The task is to pick out, among 9 bismuth-doped crystals, one with a change in volume per atom of 0.71 %, within 0.10 %. Each candidate is calculated in turn with HSE06 in the unnamed code. Earlier calculations already provide the distance to the site's neighbours of each candidate, listed in the table below.

```
candidate  crystal structure                      defect  mean distance to neighbours (Å)
TaSi4C5                 P3m1  Bi-doped, cell of 40 atoms                           2.3992
Au5Sn                    R32  Bi-doped, cell of 24 atoms                           3.0280
WSi2                  I4/mmm  Bi-doped, cell of 48 atoms                           2.7330
Mg2Si           antifluorite  Bi-doped, cell of 48 atoms                           2.9457
Ni3Si             Cu3Au type  Bi-doped, cell of 32 atoms                           2.5840
In                    I4/mmm  Bi-doped, cell of 32 atoms                           3.3992
W                        bcc  Bi-doped, cell of 32 atoms                           2.8320
Pt                       fcc  Bi-doped, cell of 27 atoms                           2.8151
AlNi               CsCl type  Bi-doped, cell of 32 atoms                           2.7439
```

Among bismuth-doped crystals, the distance to the site's neighbours and the change in volume per atom tend to move in opposite directions in earlier results, so a larger distance to the site's neighbours points to a smaller change in volume per atom. This helps decide where to look.

First in line is Bi-doped TaSi4C5, with a calculated change in volume per atom of 1.61 %. The value lies above the target. A larger distance to the site's neighbours is needed, and Bi-doped Ni3Si, with 2.5840 Å, gives 3.67 %. With Bi-doped Ni3Si, the value went the wrong way, which shows that the distance to the site's neighbours is not the only thing that matters. Even so, the search carries on. Since the value is above the target, the search moves to a crystal with a larger distance to the site's neighbours, namely Bi-doped Au5Sn (3.0280 Å), which gives 1.26 %. Being too high, the result points towards a larger distance to the site's neighbours, so Bi-doped In is tried next. Its distance to the site's neighbours is 3.3992 Å, and it yields 0.71 %. This is within the tolerance of the target value, so this crystal is the answer.